A worked example: the uniaxial stress of Cu2HgGeS4 (I-42m) as a function of the strain along [100] under uniaxial stress

Here we want to know what strain along [100] under uniaxial stress brings the uniaxial stress of Cu2HgGeS4 (I-42m) to 0.5 GPa, within a tolerance of 0.1 GPa. Each step is a calculation with PBEsol+SOC using the unnamed code. You cannot pick any value you like here. Runs are possible at -2, -1, +1 and +2 %, and at no other settings.

Starting at −1 %, the result is −0.5 GPa. So far the value is too low. Since more stretching needs more tensile stress, the next setting should lie on the side this points to, so we try +1 %. It gives 0.5 GPa. That is within the tolerance of the target, so the search is finished.